Target: a mean nearest-neighbour distance of 2.448 Å for GaAlAs2 (R3m), within 0.001 Å. Setting varied: thickness of a film with (11-20) faces. Method: PBEsol in GPAW. The data set covers 4, 8, 12 and 16 Å and no other settings.

Run 1 is at 4 Å. The result is 2.405 Å.

At the end setting of the first run, the value was too low. So the search can only move one way. 12 Å comes next, with a result of 2.448 Å.

The target is met within the tolerance. The search ends after two runs.